The question addressed by these PBEsol calculations in Quantum ESPRESSO is at which biaxial strain in the (10-10) plane the mean nearest-neighbour distance of Cr2AlC (P6_3/mmc) equals 2.1263 Å, within a tolerance of 0.0005 Å. Only the settings 0, +1, +2 and +3 % were available for the runs.

The search begins at +2 %, with a result of 2.1227 Å.

At this point the result is too low. It is known that stretching a crystal usually moves its atoms apart. This points the search toward +3 %, where the value is 2.1260 Å. The result lies within the tolerance, and the search is complete after two runs.